Which of the films that contain zinc has the wanted minimum direct gap

Search among 10 films that contain zinc for a minimum direct gap of 0.973 eV, tolerance 0.090 eV. Each candidate run separately with LDA in SIESTA 5.4.2.

The table lists the mean nearest-neighbour distance for each candidate. These values come from earlier calculations.

```
candidate,crystal structure,film,mean nearest-neighbour distance (Å)
ZnSiSb2(11-20),P3m1,4.3 Å,2.5113
MgZnO2(110),P4/mmm,10.6 Å,2.0876
ZnSe(11-20),wurtzite,7.9 Å,2.3948
Zn3Cd2F10(001),–,"8 Å, Cd at the surface",2.0055
Zn2TeSe(11-20),R3m,6.2 Å,2.4592
ZnF2(001),–,"8 Å, Zn at the surface",1.9362
ZnHg2Te2Se(100),Imm2,6.6 Å,2.6158
Mg3Zn2O5(110),–,"7 Å, Zn at the surface",2.0378
ZnSnN2(11-20),R3m,3.4 Å,1.9231
ZnSiO3(100),C2/m,5.9 Å,1.7885
```

Among films that contain zinc, earlier results link a larger mean nearest-neighbour distance to a smaller minimum direct gap in most cases. The choice follows this. Run 1 is Zn2TeSe(11-20). Its minimum direct gap comes out at 1.907 eV. Too high. Next comes ZnHg2Te2Se(100), whose mean nearest-neighbour distance is larger at 2.6158 Å. Its result is 1.016 eV. This crystal is the one we wanted. Search done after two runs.